We determine the biaxial strain in the (001) plane for which the strain normal to the plane of Si2P2O (Cmc2_1) comes to 0.342 %, within 0.030 %, by a sequence of calculations with PBE in GPAW. At settings other than -2, -1, +1 and +2 %, no runs could be done.

At +1 %, the first calculation yields −0.168 %. The current result is too low, and a crystal that is stretched in a plane usually gets thinner across it. This fixes the side on which the next setting is chosen. At −1 % the calculation gives 0.155 %.

By a linear estimate based on the last two runs, the target lies at about −2.2 %. The next run is therefore at −2 %, with the result 0.332 %. This lies within the tolerance, and the search ends after three runs.

The runs described above are listed below in the order in which they were carried out.

```
strain (%)  normal strain (%)
1                      −0.168
−1                      0.155
−2                      0.332
```